Selection among crystals that contain germanium by band gap

The aim is to identify which of 12 crystals that contain germanium has a band gap of 0.7 eV, within 0.1 eV. The band gap is calculated for one candidate at a time, using PBE in SIESTA 5.4.2. The following table gives the mean nearest-neighbour distance of each candidate, taken from previous calculations.

```
candidate	structure	mean nearest-neighbour distance (Å)
SiGeSn2O8	Pm	1.9310
Mg4GeC	P4/mmm	2.5570
SiGe2SnO8	P-1	1.8726
Mg3CdSi2Ge2N8	P1	1.8878
HfPtGe	half-Heusler	2.6794
Si3Ge	P3m1	2.3959
GeSb2S4	I-4m2	2.7473
Sc2GeTe2Se2	Imm2	2.7385
HfGe2N4	R3m	2.0076
GeSn3	P-4m2	2.7746
ZrHfTiGeO8	I-4	1.8920
NbMoSi2Ge2	F222	2.5954
```

In earlier results for crystals that contain germanium, those with a larger mean nearest-neighbour distance have mostly shown a smaller band gap. The search makes use of this relation when selecting candidates.

1. The first calculation is carried out for Si3Ge and yields a band gap of 0.5 eV.
2. Being below the target, this result points to a crystal with a smaller mean nearest-neighbour distance. HfGe2N4, whose mean nearest-neighbour distance is 2.0076 Å, gives 0.6 eV.

This is the crystal that was sought, and the search concludes here.